### Setting share of Sn replaced by Ge to reach a chosen volume per atom in Sn (Ia-3)

The volume per atom of Sn (Ia-3) is to be brought to 29.34 Å³, within 0.60 Å³, by adjusting the share of Sn replaced by Ge. All runs use r2SCAN in VASP 6.6.1. Results can be obtained at 0, 25, 50, 75 and 100 %. Intermediate or additional settings are not available.

Starting at 50 %, the value obtained is 26.34 Å³. Since the value is too low and the direction is not yet known, 25 % is tried next. The result is 29.13 Å³. With this result inside the tolerance, the search stops.